**Searching crystals of space group Cm for a target maximum zone-centre phonon frequency without LO shift**

Which of 8 crystals of space group Cm has a maximum zone-centre phonon frequency without LO shift of 382 cm⁻¹, within 8 cm⁻¹? The maximum zone-centre phonon frequency without LO shift is calculated with PBE+D3(BJ) in the unnamed plane-wave code for one candidate at a time.

Earlier calculations give the mean nearest-neighbour distance of each candidate, listed in the following table.

| candidate | mean nearest-neighbour distance (Å) |
|---|---|
| TaSn2SeS5 | 2.492 |
| In4TeSeS2 | 2.596 |
| In3TeSeS | 2.645 |
| P4SeS5 | 2.235 |
| GaInTeSe | 2.596 |
| BiSb3Te4Se2 | 2.988 |
| SiGeP2 | 2.305 |
| WMo3S8 | 2.401 |

Within crystals of space group Cm, earlier results link a larger mean nearest-neighbour distance to a smaller value of maximum zone-centre phonon frequency without LO shift in most cases. The candidates are chosen accordingly.

For BiSb3Te4Se2, the first candidate, the calculation gives 173 cm⁻¹.

To raise the value, the next candidate is In4TeSeS2, with a smaller mean nearest-neighbour distance of 2.596 Å. Its result is 279 cm⁻¹.

Too low a value calls for a smaller mean nearest-neighbour distance, so WMo3S8 (2.401 Å) follows. It gives 468 cm⁻¹.

A straight line through the last two results places the target at a mean nearest-neighbour distance of about 2.490 Å. Of the remaining candidates, TaSn2SeS5 comes closest with 2.492 Å, and it gives 356 cm⁻¹.

The search ends without a match. According to the results obtained and the rule guiding the search, the wanted crystal should have a mean nearest-neighbour distance between 2.401 Å and 2.492 Å, yet no candidate still untried falls in this range. The nearest value, 356 cm⁻¹, belongs to TaSn2SeS5.